Among 17 crystals that contain sulfur, we want one whose band gap comes to 1.17 eV, within 0.10 eV. Calculations run one candidate at a time with PBE0@PBE in GPAW 26.7.0. The geometries come from an earlier relaxation with PBEsol.

For every candidate, the mean atomic mass is known in advance. Here they are:

| candidate | structure | mean atomic mass (u) |
|---|---|---|
| Ba2TeS | P4/mmm | 108.58 |
| Zr3HfS8 | P-43m | 59.05 |
| LiGaS2 | R3m | 35.20 |
| CaMoS4 | I4_1/a | 44.04 |
| MgHgS2 | P-4m2 | 72.25 |
| BiSbTe2S | Pm | 123.60 |
| MgZn4S5 | I-4 | 44.61 |
| ZnSO4 | F-43m | 26.91 |
| MgCdSeS | Pmm2 | 61.94 |
| Zn6TeSe3S2 | C2 | 68.41 |
| BaZrS3 | Pnma | 64.95 |
| MgSiS3 | R-3 | 29.71 |
| LiGaS2 | Pmn2_1 | 35.20 |
| Cd6TeSe2S3 | Cm | 88.02 |
| Na4SiCS6 | C2 | 27.03 |
| GeCS4 | I-4 | 35.48 |
| ZnBeS2 | P3m1 | 34.63 |

Past results for crystals that contain sulfur point the way: a higher mean atomic mass has mostly come with a smaller band gap, and the choice follows from that.

1. We start with MgZn4S5, which gives a band gap of 4.33 eV.
2. Being too high, this points towards a higher mean atomic mass. The candidate Ba2TeS, with a mean atomic mass of 108.58 u, gives 3.05 eV.
3. The result is too high, so the next mean atomic mass should be higher. BiSbTe2S has 123.60 u. It gives 1.10 eV.

That meets the target: BiSbTe2S gives 1.10 eV, close enough to 1.17 eV. This took three runs.